Our question concerns W3Si5Ge (Cm): what biaxial strain in the (010) plane brings its volume per atom to 13.75 Å³, give or take 0.03 Å³? To find out, we run PET-OMat-S calculations in UPET 0.3.1. Only -3, -2, -1 and 0 % are available as settings for the runs, and any answer must be chosen from among them.

A first run at 0 % gives a value of 13.95 Å³. Since the value is too high and stretching a crystal usually gives it more volume, there is no need to test settings on the other side. The next run, at -1 %, produces 13.73 Å³. This result is within the tolerance, which completes the search.